Among 13 crystals of space group P4/mmm, a crystal is sought whose shear modulus is 110.5 GPa, within 4.0 GPa. Each candidate is calculated in turn with MACE-MPA-0, using MACE. From earlier calculations, the candidates have the following values of mean nearest-neighbour distance.

| candidate | mean nearest-neighbour distance (Å) |
|---|---|
| La3TiAl2O9 | 2.07 |
| Cu6PdRhN2 | 2.09 |
| GaInTe2 | 3.05 |
| Fe3Ni4Pt | 2.53 |
| TiCo2PdSi8 | 2.35 |
| Mn2NiHg3 | 2.82 |
| TiVGe2 | 2.53 |
| ScAlBi2O6 | 2.09 |
| MnFe4Co3 | 2.47 |
| MgZn3O4 | 2.15 |
| BaCaGe2O6 | 2.08 |
| La2Al8Mo | 2.87 |
| YScN2 | 2.36 |

For crystals of space group P4/mmm, previous results indicate that the shear modulus is mostly lower where the mean nearest-neighbour distance is larger. Candidates are chosen accordingly.

The calculation for ScAlBi2O6, the first candidate, gives a shear modulus of 86.8 GPa. The result falls short of the target, so the search turns to a smaller mean nearest-neighbour distance. With La3TiAl2O9, whose mean nearest-neighbour distance is 2.07 Å, the value is 109.9 GPa. At 109.9 GPa, the result for La3TiAl2O9 meets the target of 110.5 GPa, and the search ends after two runs.